The goal is to find the biaxial strain in the (001) plane at which the product of resistivity and mean free path for IrO2 (rutile) comes to 11.76 ×10⁻¹⁶ Ω m², within 0.02 ×10⁻¹⁶ Ω m². I ran PBEsol calculations in the unnamed code at several settings. Only -2.4, -1.2, 0, +1.2 and +2.4 % are available as settings for the runs, so intermediate values can't be checked directly.

Starting at 0 %, the result is 11.90 ×10⁻¹⁶ Ω m². Too high. With only one point it isn't clear which way to move, so I tried -2.4 % next and got 11.65 ×10⁻¹⁶ Ω m².

Drawing a straight line through the last two results puts the target at roughly -1.3 %. The closest available setting, -1.2 %, gives 11.76 ×10⁻¹⁶ Ω m². That's within the tolerance, so the search is done.

Here is the complete set of runs in the order they were made:

\begin{tabular}{lr}
\hline
strain (\%) & resistivity × mean free path (×10⁻¹⁶ Ω m²) \\
\hline
0 & 11.90 \\
-2.4 & 11.65 \\
-1.2 & 11.76 \\
\hline
\end{tabular}